Runs with r2SCAN in GPAW 26.7.0 are used to locate the strain along [100] under uniaxial stress at which the mean nearest-neighbour distance of SiGe2Sn (Pmm2) equals 2.4848 Å, within 0.0006 Å. Settings that can be run are limited to -2.4, -1.6, -0.8 and 0 %.

The first calculation, at 0 %, yields 2.4934 Å. The value is too high. Stretching a crystal usually moves its atoms apart, so the search moves to -0.8 %, which gives 2.4886 Å. A straight line through the last two runs reaches the target at about -1.43 %. Nearest available setting -1.6 %: 2.4845 Å. The target was 2.4848 Å, and this result is within tolerance. Done.

Each of the runs above appears in the following table, earliest first.

```
strain (%),mean nearest-neighbour distance (Å)
0,2.4934
-0.8,2.4886
-1.6,2.4845
```